Target: a density of states near the Fermi level of 0.365 states/eV per atom for TaSnSe4 (P-3m1), within 0.005 states/eV per atom. Setting varied: biaxial strain in the (0001) plane. Each run is calculated with PBE+D3(BJ) in VASP. Calculations can be performed at -3, -1.5, 0, +1.5 and +3 % only.

The search starts at 0 %, where the result is 0.340 states/eV per atom. Too low, but a single run cannot show which way to move. The second run, at +1.5 %, yields 0.368 states/eV per atom.

The target of 0.365 states/eV per atom is met within the tolerance after two runs. Exactly 0.365 states/eV per atom would follow at about +1.34 %, by interpolation between the runs.